We look for the biaxial strain in the (111) plane at which the static permittivity of LiH (rock salt) reaches 13.58 within 0.05, and answer this with PBEsol calculations in Quantum ESPRESSO 7.5. Calculations are possible at -3, -2, -1 and 0 % and at no intermediate or further settings.

At -1 %, the first run yields 13.86. To find the direction from a value that is too high, we add a run at -2 %, which yields 13.55.

The result meets the target within the tolerance, and the search stops after two runs. For exactly 13.58, interpolation between the runs suggests about -1.90 %.